Calculations with PBE in VASP 6.6.1 are used to determine the biaxial strain in the (10-10) plane at which the density of GaP (wurtzite) equals 4.06 g/cm³, within 0.01 g/cm³. Calculations are available only at the following settings: -0.8, 0, +0.8 and +1.6 %.

A first calculation at 0 % gives 4.01 g/cm³.

It is known that stretching a crystal usually lowers its density. As the value was too low, the search moved to -0.8 %, and the result was 4.06 g/cm³. The run at -0.8 % gives 4.06 g/cm³, which meets the target of 4.06 g/cm³. The search took two runs.